Using LAMMPS with rigid-ion Morse, I determine at which strain along [010] under uniaxial stress the volume per atom of Si3GeO8 (Cmmm) is 8.616 Å³, to within 0.006 Å³. My calculations are restricted to the settings -2.25, -1.5, -0.75 and 0 %, so I cannot evaluate any value in between.

Run 1 is at -2.25 %. It gives 8.500 Å³. The result so far is too low. Since stretching a crystal usually gives it more volume, I move to -1.5 %, which gives 8.537 Å³. I estimate the target at about +0.10 % with a straight line through the previous two runs. Running at 0 %, the nearest setting, I obtain 8.613 Å³. With 8.613 Å³ at 0 %, the target of 8.616 Å³ is met. I needed three runs.